# On the pressure required for a given volume per atom of ScInN2 (P3m1)

The aim was a volume per atom of 15.27 Å³ for ScInN2 (P3m1), to within 0.10 Å³, by adjusting the pressure. The calculations used RPBE in ABINIT. Calculations can only be run at the following settings: 0, 3, 6, 9 and 12 GPa.

At 0 GPa, the calculation gives 15.66 Å³.

Because pressure lowers the volume per atom, and the current value is too high, the appropriate next step is 3 GPa. The run there gives 15.29 Å³.

This lies within the tolerance, so the search ends here.